## Searching among films with (110) faces for a crystal with a chosen ionisation energy

Calculations at the optB88-vdW level in SIESTA are used here to find, one by one, which of 8 films with (110) faces has an ionisation energy of 7.7 eV, within 0.1 eV. Relaxation of the structures had been done with PBEsol before this step.

Earlier calculations already provide band gap for all candidates, summarised in this table.

| candidate | crystal structure | film | band gap (eV) |
|---|---|---|---|
| TaGaO4(110) | I4_1/amd | 6.8 Å | 3.099 |
| Sc3Al2N5(110) | I4/mmm | 6.5 Å | 1.067 |
| Ta2O5(110) | Cmmm | 11.1 Å | 2.280 |
| SiO2(110) | – | 9 Å, O at the surface | 3.562 |
| Ca2Ti2MnO8(110) | C2/m | 5.2 Å | 1.622 |
| InN(110) | zinc blende | 3.5 Å | 1.268 |
| ZnSnSb2(110) | I-42d | 4.4 Å | 0.528 |
| MgCdTe2(110) | I-42d | 6.9 Å | 2.121 |

Among films with (110) faces, a larger band gap has mostly gone with a higher ionisation energy in earlier results, and the choice here follows this. The first candidate is SiO2(110), with an ionisation energy of 8.0 eV. Since the result is too high, Ta2O5(110) is chosen next for its smaller band gap of 2.280 eV, and it gives 6.5 eV. Joining the last two results by a straight line gives a band gap of about 3.306 eV. TaGaO4(110), with 3.099 eV, is nearest among those left and yields 7.7 eV. Being within the tolerance, this crystal concludes the search.